## Setting the density of Ta3NbO10 (Pm) through adjustment of the biaxial strain in the (001) plane

The question addressed here is which biaxial strain in the (001) plane gives Ta3NbO10 (Pm) a density of 6.80 g/cm³, to within 0.02 g/cm³. Runs are carried out with PBEsol in VASP 6.6.1. The set of permitted settings is limited to -1, 0, +1 and +2 %, and any run must use one of these.

The first run, at 0 %, gives 6.83 g/cm³. The value so far is too high. Since stretching a crystal usually lowers its density, the next setting lies on the side this indicates, and +1 % gives 6.75 g/cm³. The search ends without a match. Settings 0 % and +1 % are neighbours, and their results bracket the target of 6.80 g/cm³, yet both fall outside the tolerance. Of the two, 0 % comes closest, with 6.83 g/cm³, and linear interpolation puts the target at roughly +0.4 %.